## A step-by-step search among crystals that contain nickel for a target mean nearest-neighbour distance

Here is our question. Which of 13 crystals that contain nickel has a mean nearest-neighbour distance of 2.5608 Å, within 0.0200 Å? We calculate the mean nearest-neighbour distance for one candidate at a time, using PET-OMat-S in UPET 0.3.1. Before starting, look at the mean atomic mass. The table gives it for all candidates.

<table>
<tr><th>candidate</th><th>structure</th><th>mean atomic mass (u)</th></tr>
<tr><td>AlCoNiPt</td><td>Pmm2</td><td>85</td></tr>
<tr><td>Al3Ni2</td><td>R-3m</td><td>40</td></tr>
<tr><td>NaScNi4Si2</td><td>P-6m2</td><td>45</td></tr>
<tr><td>Ni4PdPt2</td><td>R3m</td><td>104</td></tr>
<tr><td>LaNiAg</td><td>P-62m</td><td>102</td></tr>
<tr><td>NiHS2</td><td>Cmcm</td><td>31</td></tr>
<tr><td>MgNi4S6</td><td>R-3</td><td>41</td></tr>
<tr><td>Li4GaNi5</td><td>P4/m</td><td>39</td></tr>
<tr><td>NiCuAgBi</td><td>F-43m</td><td>110</td></tr>
<tr><td>TiNiWMo</td><td>F-43m</td><td>97</td></tr>
<tr><td>Fe2NiPtB2</td><td>Fmm2</td><td>65</td></tr>
<tr><td>ZnAl3FeNi3</td><td>P4mm</td><td>47</td></tr>
<tr><td>Ni2AuSn</td><td>Heusler</td><td>108</td></tr>
</table>

For crystals that contain nickel, a higher mean atomic mass mostly goes with a larger mean nearest-neighbour distance. Earlier results show this. It helps us pick the next candidate.

We start with NiCuAgBi. The calculation gives 2.8180 Å. The result is above what we want. We turn to AlCoNiPt, which has a lower mean atomic mass of 85 u. Its calculation gives 2.5537 Å. This crystal is the one we wanted. The search ends after two runs.